**Locating a crystal with a set minimum direct gap among crystals that contain oxygen**

Among 14 crystals that contain oxygen, a minimum direct gap of 3.19 eV, within 0.10 eV, is sought. Each candidate is calculated in turn with HSEsol in the unnamed plane-wave code. All calculations used structures relaxed earlier with PBE+D3(BJ). The candidates and their known mean atomic mass are as follows.

| candidate | structure | mean atomic mass (u) |
|---|---|---|
| V2O5 | P2_1/m | 25.98 |
| W4S3O5 | Cm | 75.96 |
| CrTeO6 | Pm | 34.45 |
| CeSO | P3m1 | 62.73 |
| ZrHfSi2O8 | C2/m | 37.82 |
| WMoO4 | Cm | 57.30 |
| HfTiO4 | P-3m1 | 48.39 |
| PbO | Pbcm | 111.60 |
| Ta2Mo2O11 | R-3m | 48.65 |
| Mg3Sn5O8 | P4mm | 49.65 |
| Bi2O3 | Fdd2 | 93.19 |
| Nb2Mo2O11 | R-3m | 36.91 |
| Cd3Sn5O8 | P4mm | 66.17 |
| CrMoO6 | Pm | 30.49 |

The choice is guided by earlier results for crystals that contain oxygen: a higher mean atomic mass usually comes with a smaller minimum direct gap.

Starting with Cd3Sn5O8 gives a minimum direct gap of 0.60 eV. The result lies below the target, so V2O5 is tried next, as its mean atomic mass is lower (25.98 u). It gives 3.14 eV. This meets the target within the tolerance, so the search ends here with this crystal.